Task: find the biaxial strain in its plane at which the maximum zone-centre phonon frequency without LO shift of ZnCdCl4 (single layer) reaches 227.74 cm⁻¹, within 0.90 cm⁻¹. Calculations with PBE in VASP 6.6.1 answer this. The available settings are limited to 0, +1.2, +2.4 and +3.6 %. No other values can be run.

The search begins at 0 %, with a result of 245.71 cm⁻¹. The first run already used a setting at the end of the range, and its value came out too high. That leaves only the settings on one side of it, so the next run uses +1.2 %. It gives 239.60 cm⁻¹.

A linear estimate from the last two runs puts the target at about +3.5 %. The run at +3.6 %, the closest setting, gives 227.71 cm⁻¹. This is close enough to 227.74 cm⁻¹. The search is complete.

For reference, the runs described above are tabulated below in chronological order.

```
strain (%)	max. phonon at Γ, no LO shift (cm⁻¹)
0	245.71
1.2	239.60
3.6	227.71
```